This search covers 11 crystals of space group I2_12_12_1. The goal is a band gap of 1.80 eV within 0.07 eV, and we calculate candidates one at a time using PBE in Quantum ESPRESSO.

The table below lists the mean atomic mass of each candidate, which is already known.

```
candidate   mean atomic mass (u)
GaCuSeS                    61.08
GaInAsP                    72.61
ZrSeS                      67.42
InAuSeS                   105.71
SnSeS                      76.58
AlGa3Sb2P2                 67.70
InAgAsCl                   83.27
GaCuAsCl                   60.91
InAgIN                     90.90
AlGaPN                     35.42
AlGaSbP                    62.36
```

Among crystals of space group I2_12_12_1, a higher mean atomic mass has mostly gone with a smaller band gap in earlier results. We use that to guide the choice. The first candidate is SnSeS, and its band gap comes out as 1.57 eV. Too low a value calls for a lower mean atomic mass. The candidate GaInAsP, with 72.61 u, is calculated next and gives 0.19 eV. With GaInAsP, the result went the wrong way despite the rule of thumb. The mean atomic mass is not the whole story, but we continue. Since the result was below the target, we moved to a lower mean atomic mass and took AlGaPN (35.42 u), which gave 1.79 eV. So this is the one, and no further candidates need checking.